The target is a minimum optical phonon frequency of 117 cm⁻¹, within 10 cm⁻¹, among 11 crystals of the CdI2 type. The minimum optical phonon frequency is obtained for one candidate at a time from PBE+D3(BJ) calculations in Quantum ESPRESSO. The mean nearest-neighbour distance of each candidate is known from earlier calculations and is listed below.

<table>
<tr><th>candidate</th><th>mean nearest-neighbour distance (Å)</th></tr>
<tr><td>MgI2</td><td>2.9123</td></tr>
<tr><td>MgBr2</td><td>2.6726</td></tr>
<tr><td>SnSe2</td><td>2.7303</td></tr>
<tr><td>PbI2</td><td>3.2373</td></tr>
<tr><td>MgF2</td><td>2.0199</td></tr>
<tr><td>SnS2</td><td>2.5842</td></tr>
<tr><td>SnO2</td><td>2.1186</td></tr>
<tr><td>BaI2</td><td>3.4388</td></tr>
<tr><td>BeCl2</td><td>2.2481</td></tr>
<tr><td>MgCl2</td><td>2.5030</td></tr>
<tr><td>BaCl2</td><td>3.0690</td></tr>
</table>

Among crystals of the CdI2 type, a larger mean nearest-neighbour distance has mostly gone with a lower minimum optical phonon frequency in earlier results, and the search makes use of this.

For MgCl2, the first candidate, the calculated minimum optical phonon frequency is 158 cm⁻¹.

With the value too high, SnSe2 is chosen next for its larger mean nearest-neighbour distance of 2.7303 Å. Its result is 124 cm⁻¹.

Having reached the target after two runs, the search ends with this crystal.